## A search among crystals of space group F-43m that contain silver for a chosen density

Among 10 crystals of space group F-43m that contain silver, I wanted to find one with a density of 8.20 g/cm³, allowing 0.20 g/cm³. Rather than calculating all of them, I computed the density with PET-OMAD-S in UPET 0.3.1 for one candidate after another.

For each candidate the mean atomic mass is already known. It is listed in the following table.

```
candidate   mean atomic mass (u)
Li2AgSn                     60.1
AlCu2Ag                     65.5
MgAgAuSn                   112.0
CsKScAgCl6                  53.8
Li2AgGe                     48.6
CsKAgBiI6                  125.0
LiGaAgPt                    94.9
Li2AgPb                     82.2
Li2AlAg                     37.2
LiMgAgSn                    64.5
```

Earlier results for crystals of space group F-43m that contain silver show that those with a higher mean atomic mass mostly have a higher density. I use this to guide the choice of the next candidate. The search starts with LiGaAgPt. Its density is 10.69 g/cm³. As the value is too high, I went on to AlCu2Ag, whose mean atomic mass of 65.5 u is lower. The calculation gives 8.08 g/cm³. With this, I have found the crystal sought. The search took two runs.